Search over pressure for a set volume per atom of H5C9SClO (P-1)

Goal for H5C9SClO (P-1): find the pressure that gives a volume per atom of 10.62 Å³, to within 0.05 Å³. Runs are done in the unnamed plane-wave code at the rVV10 level. We can set up runs at 0, 0.5, 1 and 2 GPa and at no other setting.

The first setting tried is 2 GPa, which gives 9.98 Å³.

So far the value is too low. Known from physics: pressure lowers the volume per atom. Next run uses 1 GPa and gives 10.37 Å³.

The last two runs, joined by a straight line, put the target near 0.36 GPa. Next is 0.5 GPa, the nearest available, with 10.62 Å³.

This meets the target of 10.62 Å³. Search ends.